A crystal with a target band gap among crystals that contain gallium

The aim is to find which of 12 crystals that contain gallium has a band gap of 1.1 eV, within 0.2 eV. The band gap is calculated for one candidate at a time, with r2SCAN in VASP 6.6.1. Structural relaxation preceded these calculations and was done with PBEsol. The following table lists the mean atomic mass, which is known for every candidate.

| candidate | structure | mean atomic mass (u) |
|---|---|---|
| Ga2O3 | R-3 | 37.49 |
| LiGaS2 | R3m | 35.20 |
| Al2GaInN4 | P-42m | 36.82 |
| Sc4AlGaN6 | Cm | 30.05 |
| TaGaSi | P3_212 | 92.92 |
| GaInAsP | R3m | 72.61 |
| Al3GaS6 | R3 | 34.30 |
| Al4Ga3As2N5 | R3m | 38.36 |
| GaBAsN | R3m | 42.37 |
| GaN | NiAs type | 41.87 |
| Na2AlGaO4 | Pc | 25.84 |
| GaAl3N4 | Cm | 25.84 |

Among crystals that contain gallium, a higher mean atomic mass mostly goes with a smaller band gap, as earlier results show. The search uses this to choose the next candidate. The first candidate is GaAl3N4. Its band gap comes out as 4.1 eV. Since the result lies above the target, a crystal with a higher mean atomic mass is taken next: GaBAsN, at 42.37 u, which gives 0.0 eV. A straight line through the last two points indicates a mean atomic mass of about 37.94 u, and Al4Ga3As2N5, whose mean atomic mass of 38.36 u is the nearest among the rest, returns 0.0 eV. A result that is too low calls for a lower mean atomic mass. The candidate Sc4AlGaN6 has 30.05 u. It yields 1.0 eV. With this result, the target of 1.1 eV is met within the tolerance. The crystal sought has thus been found.